## A wanted density for Na2O (antifluorite) by adjusting the pressure

The question is which pressure gives Na2O (antifluorite) a density of 2.518 g/cm³, with a tolerance of 0.040 g/cm³. PBEsol calculations in Quantum ESPRESSO settle it. The choice is limited to 0, 5, 10 and 15 GPa, since calculations are possible at these settings and at no others.

The search begins at 0 GPa, with a result of 2.421 g/cm³.

It is known that pressure raises the density. Because the current value is too low, the next run used 5 GPa and obtained 2.637 g/cm³.

No available setting meets the tolerance. The target of 2.518 g/cm³ falls between the results of the adjacent settings 0 GPa and 5 GPa, with 0 GPa the closer at 2.421 g/cm³. By linear interpolation the target would be reached at about 2.2 GPa.